Calculations with PBEsol+D3 in SIESTA were run one candidate at a time to find which of 9 crystals of space group C2/m gives a band gap of 1.77 eV within 0.07 eV.

Previously calculated mean nearest-neighbour distances of the candidates are listed below.

```json
[
  {"candidate": "BaSrCd4P4", "mean nearest-neighbour distance (Å)": 2.708},
  {"candidate": "SiGe3O8", "mean nearest-neighbour distance (Å)": 1.833},
  {"candidate": "P2Te3", "mean nearest-neighbour distance (Å)": 2.770},
  {"candidate": "Sr2Sb2S3O2", "mean nearest-neighbour distance (Å)": 2.337},
  {"candidate": "Sb4Te3Se3", "mean nearest-neighbour distance (Å)": 2.895},
  {"candidate": "AlIn2Cu3O6", "mean nearest-neighbour distance (Å)": 1.902},
  {"candidate": "Ca6Si2SO", "mean nearest-neighbour distance (Å)": 2.505},
  {"candidate": "InSe", "mean nearest-neighbour distance (Å)": 2.680},
  {"candidate": "MgZnCl4", "mean nearest-neighbour distance (Å)": 2.465}
]
```

Earlier results for crystals of space group C2/m showed that those with a larger mean nearest-neighbour distance mostly had a smaller band gap. This trend was used to choose the next candidate. InSe was calculated first. Its band gap came out at 0.27 eV. Too low. The next candidate, Sr2Sb2S3O2, had a smaller mean nearest-neighbour distance (2.337 Å) and gave 0.85 eV. To bring the value up, a smaller mean nearest-neighbour distance was needed. AlIn2Cu3O6, at 1.902 Å, was calculated and returned 0.66 eV. The rule of thumb failed for AlIn2Cu3O6, whose result moved further from the target. The mean nearest-neighbour distance was clearly not the only influence, and the search proceeded. With the result too low, the search moved to a smaller mean nearest-neighbour distance: SiGe3O8 (1.833 Å), which gave 1.80 eV. This crystal fulfilled the target, 1.77 eV, and the search ended after four runs.